Determination of the share of Pt replaced by V at which PtS2 (CdI2 type) attains a specified lattice parameter a

Calculations with rVV10 in the unnamed code are used to establish the share of Pt replaced by V that gives PtS2 (CdI2 type) a lattice parameter a of 3.6062 Å, to within 0.0020 Å. Calculations are available only at the settings 0, 11.11, 16.67 and 25 %.

Starting at 16.67 %, the calculation yields 3.5942 Å. Too low a value is obtained, and with one run alone the direction cannot be judged. A second run at 11.11 % gives 3.6049 Å. With 3.6049 Å at 11.11 %, the result lies within the tolerance, and the search ends after two runs.